The band gap should be 1.141 eV, within 0.050 eV. Candidates: 11 crystals that contain zinc, calculated in turn with WC in Quantum ESPRESSO 7.5. All geometries come from a prior relaxation with r2SCAN.

Candidates with their known mean atomic mass:

| candidate | mean atomic mass (u) |
|---|---|
| Sc3Zn2AlO8 (R-3m) | 30.04 |
| ZnSe (wurtzite) | 72.18 |
| Zn5HgS6 (P3m1) | 59.99 |
| ZnTe (NiAs type) | 96.49 |
| ZnPbTeS (P4/mmm) | 108.06 |
| MgZn2CdTe4 (Cm) | 97.23 |
| ZnHgSe2 (R3m) | 105.98 |
| Zn2SeS (R3m) | 60.45 |
| Mg5ZnTe6 (P-31m) | 79.38 |
| ZnHgTeS (R3m) | 106.41 |
| Zn5Te4Se (I-4m2) | 91.63 |

For crystals that contain zinc, earlier results link mean atomic mass and band gap: where the mean atomic mass is higher, the band gap is mostly smaller. This sets the order of the search.

1. The search starts at Zn2SeS, which gives a band gap of 1.298 eV.
2. To bring the value down, ZnSe is chosen for its higher mean atomic mass (72.18 u). Result: 1.155 eV.

This crystal meets the target within the tolerance. The search stops here.